So here's the problem: for Ba2SrZr2SnO9 (P3m1), what biaxial strain in the (0001) plane gives a mean nearest-neighbour distance of 2.253 Å, to within 0.002 Å? We'll work it out with rigid-ion Morse calculations in LAMMPS 22 Jul 2025. Runs exist for -2, -1, 0, +1 and +2 %. Those are the only settings we can pick from.

Our first setting is 0 %, and it gives 2.240 Å. The value so far is too low. We know that stretching a crystal usually moves its atoms apart, so the next setting should lie on the side that corrects this. That points to +2 %, which gives 2.253 Å. This result is within the tolerance, which ends the search.